The question is at which biaxial strain in the (0001) plane the volume per atom of SiGe2 (P3m1) reaches 23.783 Å³, within 0.070 Å³. Calculations with SevenNet-l3i5 in SevenNet answer it. The only settings that can be computed are 0, +1.5, +3 and +4.5 %.

A first calculation at 0 % yields 22.489 Å³. The current value is too low. From physics, stretching a crystal usually gives it more volume. The search therefore moves to +1.5 %. This run gives 22.915 Å³. The last two runs define a straight line. That line meets the target at about +4.6 %. The next run is at the nearest available setting, +4.5 %, and gives 23.811 Å³. This is within the tolerance of the target. The search stops here.